# Screening crystals with the zinc-blende structure that contain sulfur by mean nearest-neighbour distance

We now seek, among 8 crystals with the zinc-blende structure that contain sulfur, a crystal with a mean nearest-neighbour distance of 2.811 Å, allowing 0.030 Å. The mean nearest-neighbour distance is obtained with r2SCAN+rVV10 in VASP 6.6.1 for one candidate after another.

What we know in advance is the mean atomic mass of each candidate, shown in the table below.

```
candidate,mean atomic mass (u)
HgS,116
MgS,28
BeS,21
ZnS,49
CdS,72
PbS,120
GeS,52
HS,17
```

Earlier results for crystals with the zinc-blende structure that contain sulfur show that those with a higher mean atomic mass mostly have a larger mean nearest-neighbour distance. This guides the choice of the next candidate.

1. The search starts with MgS. Its mean nearest-neighbour distance is 2.442 Å.
2. The value falls short, so we pick CdS, whose mean atomic mass is higher at 72 u. It yields 2.537 Å.
3. To bring the value up, we move to a higher mean atomic mass and take HgS, at 116 u. The calculation gives 2.559 Å.
4. Too low. Following the rule of thumb, we choose PbS, whose mean atomic mass of 120 u is higher, and find 2.846 Å.

At this point the search ends without a match. The results so far, together with the rule that guided the search, indicate that the crystal we want should have a mean atomic mass between 116 u and 120 u. None of the untried candidates falls in that range. The closest result came from PbS, at 2.846 Å.